For BP (zinc blende), we look for the share of B replaced by Al that gives a lattice parameter a of 4.577 Å, accepting a deviation of 0.050 Å. The runs are done with CP2K at the PBE level. The runs can only be carried out at the following settings: 0, 25, 75 and 100 %.

Run 1 is made at 25 %. Result: 4.816 Å. The value is above the target. A single run does not show the direction, so we try 0 % next and obtain 4.549 Å. With this, the target of 4.577 Å is met within the tolerance, and the search stops. By interpolation between the runs, the setting for exactly 4.577 Å is about 2.6 %.